Finding the pressure at which RuSi (P2_13) reaches a target lattice parameter a

To find the pressure that gives RuSi (P2_13) a lattice parameter a of 4.692 Å (within 0.002 Å), I ran a series of PBE calculations in the unnamed plane-wave code. Runs can be set up at 0, 1.5, 3, 4.5 and 6 GPa, but not at any setting other than these.

The first calculation is at 0 GPa and yields 4.736 Å. Here it helps to recall that pressure usually shortens the lattice parameters. The value is currently too high, so the next run uses 1.5 GPa and gives 4.724 Å. A straight line through the last two runs reaches the target at about 5.5 GPa. The nearest available setting is 6 GPa, which gives 4.693 Å. That counts as a match for the target, and the search is finished after three runs.